Calculations with MACE-MPA-0 in MACE 0.3.16 are used to find the pressure that brings the mean nearest-neighbour distance of AlGaIn2S6 (P-6m2) to 2.441 Å, within 0.001 Å. Calculations are available only at the following settings: 0, 1, 2 and 3 GPa.

At 0 GPa, the first run yields 2.451 Å. It is known that pressure usually brings the atoms closer together. As the value is too high, the search moves to 2 GPa and obtains 2.432 Å.

A straight line through the two latest runs gives about 1.1 GPa. Rounded to the nearest setting, 1 GPa, the run yields 2.441 Å. This is within the tolerance, which ends the search after three runs.